**Search among films with (11-20) faces that contain arsenic for a given electron affinity**

Using SCAN in VASP, candidates from 9 films with (11-20) faces that contain arsenic are calculated one after another to find an electron affinity of 3.86 eV, within 0.04 eV. Before these calculations, all structures were relaxed with PBEsol.

Each candidate's band gap, known from earlier calculations, appears in the following table.

| candidate | crystal structure | film | band gap (eV) |
|---|---|---|---|
| AlGa3AsP3(11-20) | R3m | 9.7 Å | 1.1 |
| Al2SbAs(11-20) | R3m | 10.5 Å | 0.7 |
| Mg2AsCl(11-20) | R3m | 4.4 Å | 2.0 |
| GaInAs2(11-20) | R3m | 8.3 Å | 1.2 |
| Mg2AsI(11-20) | P3m1 | 4.1 Å | 1.8 |
| In2SbAs(11-20) | P3m1 | 8.9 Å | 1.1 |
| LiInAsCl(11-20) | R3m | 4.2 Å | 2.4 |
| AlIn2AsP2(11-20) | P3m1 | 4.1 Å | 2.1 |
| Al3SbAs2(11-20) | P3m1 | 10.3 Å | 0.7 |

Guiding the choice is a trend seen in earlier results for films with (11-20) faces that contain arsenic, where a larger band gap mostly goes with a smaller electron affinity.

The search opens with LiInAsCl(11-20), which gives 3.20 eV. With the result too low, Mg2AsI(11-20) is chosen for its smaller band gap of 1.8 eV. It yields 3.47 eV. This is too low, so a crystal with a smaller band gap is next: AlGa3AsP3(11-20), with 1.1 eV. It gives 4.43 eV. This is too high, so a crystal with a larger band gap is next: GaInAs2(11-20), with 1.2 eV. It gives 3.88 eV. Here the search stops, since this crystal meets the target within the tolerance.